The target is a band gap of 1.172 eV, with a tolerance of 0.060 eV. There are 12 crystals of space group R3m that contain selenium to choose from. Each band gap comes from an LDA calculation in CP2K. Below is the mean atomic mass of each candidate, known before the search.

| candidate | mean atomic mass (u) |
|---|---|
| MoTeSe | 100.8 |
| BiSb3Se6 | 104.8 |
| SnBiSbSe4 | 109.3 |
| MgPbTeSe | 109.5 |
| Mg3Cd2Se2S3 | 55.2 |
| MgZnSeS | 50.2 |
| Mg6CdTe5Se2 | 75.3 |
| Zn5Se4S | 67.5 |
| ZnAlAsSe | 61.6 |
| Sc3InSe3S3 | 58.3 |
| GeBi2Se4 | 115.2 |
| InBiTeSe2 | 121.9 |

For crystals of space group R3m that contain selenium, earlier data link mean atomic mass and band gap in opposite directions. A higher mean atomic mass mostly comes with a smaller band gap. The search follows this link.

First, SnBiSbSe4 is calculated. It gives 0.000 eV. The value is too low. The next crystal, ZnAlAsSe, has a lower mean atomic mass of 61.6 u. The result is 1.383 eV. The last two results, joined by a straight line, suggest a mean atomic mass of about 68.9 u. Zn5Se4S is nearest among those left, at 67.5 u. It gives 1.244 eV. By a straight line through the last two results, the target lies near a mean atomic mass of 70.6 u. The next candidate is Mg6CdTe5Se2, with 75.3 u. It gives 1.200 eV. The value for Mg6CdTe5Se2, 1.200 eV, is within the tolerance. The search is complete.